The task is to determine the biaxial strain in the (11-20) plane that brings the band gap of MoTe2 (P6_3/mmc) to 1.22 eV, allowing a deviation of 0.01 eV. Each run is an HSE06 calculation in VASP. Structural relaxation was carried out separately, with r2SCAN+rVV10, prior to these calculations. Consider only -0.75, 0, +0.75 and +1.5 %, since runs at any other setting are not possible here.

The first run, at 0 %, gives 1.19 eV.

This is too low. One run does not show which direction raises the value, so a second run is made at +1.5 %. It gives 1.24 eV.

From the last two runs, a linear estimate gives +0.90 %. The run at the nearest setting, +0.75 %, yields 1.22 eV.

This meets the target: at +0.75 % the value is 1.22 eV. The search took three runs.